The biaxial strain in the (001) plane at which Al2Ru (Fddd) has the wanted density

I looked for the biaxial strain in the (001) plane at which the density of Al2Ru (Fddd) hits 6.317 g/cm³ (tolerance 0.020 g/cm³), using N12-SX in VASP 6.6.1. Runs are only available at -3, -2, -1 and 0 %.

Starting at 0 %: 6.282 g/cm³.

Stretching a crystal usually lowers its density. With the current value too low, that points to -1 %, and the run there gives 6.379 g/cm³. So the search ends without a match. Between neighbouring settings -1 % and 0 % the result passes 6.317 g/cm³, but neither is close enough. Best is 0 %, giving 6.282 g/cm³. Interpolating linearly, 6.317 g/cm³ would be reached at about -0.4 %.